Which of these 14 crystals of space group Pmm2 has a Young's modulus of 48.31 GPa, to within 9.00 GPa? To find out, we calculate the Young's modulus for one candidate at a time, using MACE-MPA-0 in MACE.

For each candidate, the volume per atom is already known from earlier calculations. The table that follows lists them.

| candidate | volume per atom (Å³) |
|---|---|
| MgPbSeS | 27.06 |
| TaNbAsP | 16.52 |
| Fe2Co3Ni2Pd | 11.93 |
| Zr2HfTaNb4W4 | 19.03 |
| Sr2ZrHfO6 | 14.57 |
| Mg2CdAsP | 21.03 |
| TaAlCo5Ru | 12.25 |
| SiGe2Sn | 25.18 |
| Ti2PdPt | 15.59 |
| Fe5Ni4AgPt2 | 12.86 |
| In2NiCuAg4 | 17.18 |
| MnFeNiPt | 13.19 |
| Mn4TeSe3 | 20.97 |
| TaReMo2P4 | 14.20 |

Let us use what is already known about crystals of space group Pmm2. For these crystals, earlier results show that a larger volume per atom mostly comes with a lower Young's modulus, and this helps us decide which candidate to try.

We begin the search with Mn4TeSe3. The result is 62.74 GPa. To bring the value down, a crystal with a larger volume per atom is needed. Mg2CdAsP, with a volume per atom of 21.03 Å³, gives 65.68 GPa. Against our expectation, Mg2CdAsP lands further from the target. This reminds us that the volume per atom is not the whole story. We carry on with the search. Since the value exceeds the target, the next candidate should have a larger volume per atom. The calculation for SiGe2Sn, whose volume per atom is 25.18 Å³, gives 73.62 GPa. Here the rule of thumb fails: SiGe2Sn takes us away from the target. The volume per atom is a useful guide, but not the only thing that counts. We go on to the next step. To bring the value down, a crystal with a larger volume per atom is needed. MgPbSeS, with a volume per atom of 27.06 Å³, gives 43.57 GPa. We can stop here: this crystal meets the target of 48.31 GPa.